Calculations with PET-OMat-S in UPET 0.3.1 are used to determine the strain along [111] under uniaxial stress at which MnSi (P2_13) attains a mean nearest-neighbour distance of 2.2898 Å, to within 0.0006 Å. At our disposal are runs at the settings -0.8, 0, +0.8 and +1.6 % and at no others, and it is within this set that the answer has to be found.

We begin at +0.8 %, where the calculation gives 2.2936 Å. It is known that stretching a crystal usually moves its atoms apart. With the current value too high, this fixes the side on which the search must continue, and the run with −0.8 % returned 2.2860 Å.

On a linear estimate based on the last two runs the target lies at roughly 0.00 %. Of the settings available, 0 % comes closest, and there the result is 2.2896 Å. This meets the target 2.2898 Å within the tolerance, which concludes the search after three runs.